## Finding the share of Zr replaced by Hf at which ZrNbN2 (P-6m2) reaches a target volume per atom

Calculations with PET-MAD-S 1.6 in UPET are used to find the share of Zr replaced by Hf at which the volume per atom of ZrNbN2 (P-6m2) equals 11.253 Å³ within 0.010 Å³. Only the settings 0, 25, 50, 75 and 100 % are available for calculation, and no values in between can be run.

The search begins at 75 %, with a result of 11.125 Å³. Too low, but the direction is not yet clear from a single run. A second run at 100 % gives 11.055 Å³. A linear estimate puts the target at roughly 29 %, so the next run is at 25 %, the closest setting. It gives 11.252 Å³. That result is within the tolerance, and the search stops after three runs.